Calculations with PBEsol in VASP 6.6.1 are used to identify which of 10 crystals that contain oxygen reaches a shear modulus of 101 GPa, within 3 GPa, by taking the candidates one at a time. The formation energy of every candidate is already known from earlier calculations, as the following table shows.

| candidate | structure | formation energy (eV/atom) |
|---|---|---|
| LuAl2InO6 | R3 | −2.9050 |
| Ba2CaPbO | P4/mmm | −1.4294 |
| Cs2BrClO6 | Cm | −0.8286 |
| NbGaO4 | I-4m2 | −2.3752 |
| LuTa2AlO8 | Immm | −3.0885 |
| Zn2AlGa2InO8 | C2/m | −1.9934 |
| TaAgO3 | cubic perovskite | −2.0166 |
| K3TaO8 | I-42m | −1.5199 |
| SrHfAl2O6 | P4/mmm | −3.0552 |
| Al4GeO8 | C2/m | −2.8151 |

The choice of candidates is guided by what earlier results show for crystals that contain oxygen, namely that those with a higher formation energy mostly have a lower shear modulus.

1. For the first candidate, Ba2CaPbO, the shear modulus is found to be 27 GPa.
2. Being below the target, the result points toward a lower formation energy, so we calculate Al4GeO8 (−2.8151 eV/atom) and find 100 GPa.

This is within the tolerance around the target of 101 GPa, so the crystal sought has been found.